To determine which of 13 crystals of space group P1 has a density of 3.883 g/cm³ (tolerance 0.200 g/cm³), successive SevenNet-0 calculations were performed in SevenNet, one candidate at a time.

The candidates and their known mean atomic masses are listed in the table below.

| candidate | mean atomic mass (u) |
|---|---|
| YInSiGeO7 | 38 |
| Si2GeSn3O12 | 38 |
| MgSi2Ge2Sn3N8 | 43 |
| Ba3SrIn4O10 | 62 |
| Ti2TaVO8 | 38 |
| NaLi7HfO6 | 23 |
| Cd4TeSeS2 | 90 |
| ZrHf2TiO8 | 52 |
| Na8TiSiO8 | 22 |
| ScInSiGeO7 | 34 |
| CdHg5Se6 | 132 |
| Al2CuAgTe4 | 92 |
| Li4Mg2Sn2SeS7 | 39 |

The selection relied on a trend seen in earlier results for crystals of space group P1, in which a higher mean atomic mass usually accompanies a higher density.

The search started with ZrHf2TiO8, yielding 7.460 g/cm³. With the result above the target, the search moved to Na8TiSiO8, whose mean atomic mass is lower at 22 u, and obtained 2.576 g/cm³. A linear estimate based on the two latest results puts the target near a mean atomic mass of 30 u. The nearest remaining candidate is ScInSiGeO7, with 34 u, which yielded 4.444 g/cm³. Fitting a straight line to the last two results suggests a mean atomic mass of roughly 30 u. NaLi7HfO6, at 23 u, is the closest of the candidates left and gave 3.925 g/cm³. This crystal thus satisfies the target of 3.883 g/cm³ and concludes the search.